# Crystals of three elements: finding a match for a target minimum direct gap

Here we have 10 crystals of three elements, and we want the one whose minimum direct gap is 1.245 eV, within 0.100 eV. We'll compute minimum direct gap candidate by candidate with HSEsol in VASP. Earlier calculations give us the volume per atom for each candidate, listed here:

| candidate | structure | volume per atom (Å³) |
|---|---|---|
| GaAuS2 | I-42d | 20.549 |
| CsNa2Sb | Heusler | 31.705 |
| Zn3HgSe4 | P-4m2 | 23.736 |
| Sn2PbTe3 | P-3m1 | 31.738 |
| Zn3CdSe4 | P-4m2 | 23.620 |
| ZnBeS2 | Pmc2_1 | 16.546 |
| CsNa2As | Heusler | 27.809 |
| Pb2SeS | P-4m2 | 36.843 |
| YGaO3 | R3c | 10.958 |
| LiGaS2 | I-42d | 19.478 |

Looking at earlier results for crystals of three elements, we see that a larger volume per atom usually comes with a smaller minimum direct gap. That tells us where to look.

First up is Zn3CdSe4: 2.003 eV. Since the result is above the target, we pick CsNa2As with its larger volume per atom of 27.809 Å³. That gives 1.271 eV. That's within the tolerance of the target, so we have found our crystal.